The goal is a crystal with a maximum atomic spin moment of 1.91 μB. A deviation of up to 0.05 μB is accepted. There are 10 crystals of two elements to choose from. We calculate them one by one with r2SCAN in VASP 6.6.1. The geometries come from an earlier relaxation with PBEsol.

Earlier calculations give the density of states near the Fermi level of each candidate. The table lists these values.

| candidate | DOS within 0.2 eV of the Fermi level (states/eV per atom) |
|---|---|
| CoRu2 (P-3m1) | 0.94 |
| CoAg2 (I4/mmm) | 0.65 |
| MnFe5 (P-3m1) | 0.47 |
| NiPd3 (C2/c) | 0.83 |
| AlCo3 (Fm-3m) | 0.74 |
| CoAg3 (Pmm2) | 0.35 |
| Co7Ir (Fmmm) | 0.77 |
| Co3Ir (Pmm2) | 0.84 |
| CePt (Cmcm) | 2.57 |
| NiPt (WC type) | 1.19 |

The choice follows a trend seen in earlier results for crystals of two elements. Those with a higher density of states near the Fermi level mostly have a smaller maximum atomic spin moment.

First comes NiPt. Its result is 0.89 μB. The result is too low. We turn to a lower density of states near the Fermi level and choose CoAg3 (0.35 states/eV per atom). It yields 2.06 μB. A linear estimate from the last two results points to a density of states near the Fermi level near 0.46 states/eV per atom. The closest remaining candidate is MnFe5 (0.47 states/eV per atom). Its result is 2.44 μB. The calculation for MnFe5 moved away from the target. So the rule based on the density of states near the Fermi level does not always hold. The search proceeds. Since the result is too high, Co3Ir comes next. Its density of states near the Fermi level of 0.84 states/eV per atom is higher. The calculation gives 1.94 μB. The crystal matches the target within the tolerance. The search ends.